Which of 8 films with (100) faces has an ionisation energy of 7.241 eV, within 0.200 eV? We calculate the ionisation energy for one candidate at a time with PBE0@PBE in GPAW 26.7.0. All crystal structures had been relaxed with PBE before these calculations. Earlier calculations give the band gap of each candidate:

\begin{tabular}{lrrr}
\hline
candidate & crystal structure & film & band gap (eV) \\
\hline
SiGe5(100) & Imm2 & 4.0 Å, H-capped & 3.31 \\
CdSn2O3(100) & C2/m & 13.7 Å & 2.68 \\
AlIn2As3(100) & I-4m2 & 4.3 Å & 2.90 \\
CaCdF4(100) & Pmmn & 3.9 Å & 6.96 \\
In2SeS(100) & Pmn2\_1 & 4.1 Å & 2.48 \\
Al6Ga4Sb5As5(100) & – & 8 Å, Sb at the surface & 1.79 \\
YNbO4(100) & P2\_1 & 15.6 Å & 5.43 \\
SiGeO4(100) & Cmmm & 9.2 Å & 4.85 \\
\hline
\end{tabular}

For films with (100) faces, earlier results show that a larger band gap mostly goes with a higher ionisation energy. This guides the choice.

1. We start with CdSn2O3(100), which gives 5.040 eV.
2. That is too low. So we take a crystal with a larger band gap: SiGeO4(100), at 4.85 eV. It gives 9.608 eV.
3. With a straight line through the last two results, we expect the target near a band gap of 3.73 eV. We take SiGe5(100) (3.31 eV) and get 5.751 eV.

After three runs, no crystal reached the target of 7.241 eV. The results and the search rule point to a band gap between 3.31 eV and 4.85 eV. None of the untried candidates falls there. The closest was SiGe5(100), with 5.751 eV.